**Looking through crystals of space group R3 for a given volume per atom**

We're looking among 12 crystals of space group R3 for one with a volume per atom of 14.60 Å³, give or take 0.60 Å³. Each candidate is calculated with PBE in the unnamed code, one after the other. The mean atomic mass of every candidate is known in advance, so here it is.

```
candidate  mean atomic mass (u)
Si4Ge3                    47.18
Al5InAs6                  58.27
Ti3NiSi4                  39.33
As3P                      63.93
Fe3CoGe4                  64.62
In                       114.82
Co3NiSi4                  43.48
NiPt3Si4                  94.53
K3RuW                     80.44
Si4Se3                    49.89
AlGa3O6                   33.21
TiNi3Si4                  42.04
```

Earlier results for crystals of space group R3 show that those with a higher mean atomic mass mostly have a larger volume per atom. That gives us a way to choose the next candidate.

First we calculate Si4Se3. The result is 24.43 Å³.

Too high. We go to a lower mean atomic mass and take AlGa3O6, whose mean atomic mass is 33.21 u. That gives 9.72 Å³.

A straight line through the last two results puts the target at a mean atomic mass of about 38.74 u. Of the crystals left, Ti3NiSi4 comes nearest with 39.33 u, and it gives 14.32 Å³.

Since the result is within the tolerance of the target value, this is the crystal we wanted.